Calculations with PBE (GPAW 26.7.0) were used to establish which biaxial strain in the (0001) plane brings the minimum direct gap of BN (P6_3/mmc) to 3.548 eV, with a tolerance of 0.009 eV. All crystal structures were relaxed beforehand with rev-vdW-DF2. Runs are restricted to -0.75, 0, +0.75 and +1.5 %.

At +0.75 %, the initial value is 3.489 eV.
A second run at +1.5 % is needed, since the first value lies below the target and says nothing about the direction. It returns 3.429 eV.
Next, 0 % is chosen as the available setting nearest to +0.01 %, where a straight line through the last two results meets the target. It gives 3.543 eV.
At 0 %, the value of 3.543 eV agrees with 3.548 eV within the tolerance.